Among 8 crystals that contain thallium, a crystal with a minimum direct gap of 4.98 eV, within 0.20 eV, is sought. Each minimum direct gap comes from an MS2 calculation in GPAW, done one candidate after another. Before these calculations, all structures were relaxed with PBE.

Below, the known mean atomic mass is given for each candidate.

| candidate | mean atomic mass (u) |
|---|---|
| Na2Tl2PBr (P4mm) | 94.27 |
| CsTlSnF6 (P3m1) | 63.33 |
| KTlSnF6 (P3m1) | 52.91 |
| TlAuSnF6 (P3m1) | 70.45 |
| CsTlAs2F12 (P-1) | 44.69 |
| RbTlSnF6 (P3m1) | 58.06 |
| KTlF4 (I4/mcm) | 53.25 |
| TlAu3O2 (P-3m1) | 137.88 |

Guiding the choice here is a trend from earlier results for crystals that contain thallium, in which a higher mean atomic mass mostly comes with a smaller minimum direct gap.

1. Starting with KTlF4, the minimum direct gap comes out as 2.72 eV.
2. CsTlAs2F12 follows, as its mean atomic mass of 44.69 u is lower and the last result was too low. The result is 5.27 eV.
3. Drawing a straight line through the last two results points to a mean atomic mass of about 45.66 u. KTlSnF6, with 52.91 u, is nearest among those left and gives 4.96 eV.

That value lies within the tolerance, and the search among crystals ends here after three runs.